# TiVSi3Ge (C2): matching a target volume per atom by adjusting the strain along [001] under uniaxial stress

We want to find the strain along [001] under uniaxial stress that brings the volume per atom of TiVSi3Ge (C2) to 13.864 Å³, give or take 0.010 Å³, using PBE in Quantum ESPRESSO 7.5. Runs can be done at -1.6, -0.8, 0, +0.8 and +1.6 %, but not at any setting in between or beyond.

A first calculation at 0 % yields 13.931 Å³.

So far the value is too high. Since stretching a crystal usually gives it more volume, the next setting to try is -0.8 %, which gives 13.868 Å³.

This run at -0.8 %, with 13.868 Å³, is close enough to 13.864 Å³, and the search ends here after two runs.